At which share of Se replaced by S does the Young's modulus of Ga2TeSe2 (I4_1md) reach 47.1 GPa, give or take 0.5 GPa? Calculations with r2SCAN in VASP 6.6.1 can answer that. Only 0, 25, 50, 75 and 100 % are available as settings for the runs.

To begin with, a run at 75 % gives 51.2 GPa.

It is too high so far, but one run alone cannot tell us which way to move. A second run at 25 % gives 47.4 GPa. This is close enough to the target of 47.1 GPa, and the search stops.